We want the band gap of WMoSe4 (P-6m2) to be 1.382 eV, give or take 0.009 eV. The setting we change is the biaxial strain in the (0001) plane. Each run is an r2SCANh calculation in VASP 6.6.1. The structures used here come from an earlier relaxation with PBE+D3(BJ). Keep the available settings in mind. They are -1.2, 0, +1.2 and +2.4 %, and nothing in between.

We start at 0 %. The result is 1.342 eV.
We are below the target, but one run gives no direction. The second run, at +1.2 %, gives 1.319 eV.
Using a straight line through the last two runs, we expect the target near -2.1 %. The closest setting is -1.2 %, and it gives 1.377 eV.
That is within the tolerance, so the search stops here.